Sought is the share of Te replaced by S at which Hg4Te3Se (Pmm2) has a transverse speed of sound of 1.46 km/s, within 0.02 km/s. Calculations with Stillinger-Weber in LAMMPS 22 Jul 2025 are used. The settings available for runs are limited to 0, 33.3, 66.7 and 100 %.

Starting at 0 %, the result is 1.36 km/s. The opening run at the outermost setting gave too low a value. The search was accordingly continued on the only side left, with 66.7 %, for which 1.54 km/s was obtained. A straight line through the last two runs reaches the target at about 37 %. The nearest available setting is 33.3 %, which gives 1.45 km/s. The search ends at 33.3 %, where 1.45 km/s is obtained, meeting the target of 1.46 km/s after three runs.